### Solution: a crystal among crystals of three elements with a set formation energy

We search 11 crystals of three elements for a formation energy of -3.0726 eV/atom, allowing 0.1000 eV/atom. The candidates are calculated one after another with LDA, using the unnamed code.

The volume per atom of the candidates, from earlier calculations, is as follows.

| candidate | volume per atom (Å³) |
|---|---|
| Sn2CS2 (I4/mmm) | 17.25 |
| ZrSi3O8 (Cmmm) | 8.82 |
| In2CS (R3m) | 19.99 |
| GaInSb2 (P3m1) | 30.61 |
| LiScO2 (P6_3/mmc) | 11.94 |
| Au2PdPt (P-6m2) | 15.51 |
| TaSiGe (I4mm) | 14.84 |
| SiGe2C (R3m) | 15.87 |
| AuPdSb (P4/nmm) | 20.02 |
| Zn5CdO6 (P3m1) | 11.93 |
| PdPtSi (P-62m) | 13.90 |

Among crystals of three elements, a larger volume per atom mostly goes with a higher formation energy, according to earlier results. We use this to choose the next candidate.

Our first choice is In2CS, and its formation energy is 0.2292 eV/atom.

The result is above the target. We therefore turn to a crystal with a smaller volume per atom, namely ZrSi3O8 (8.82 Å³), and obtain -3.0986 eV/atom.

No further crystals need to be checked, since this one is within the tolerance of the target.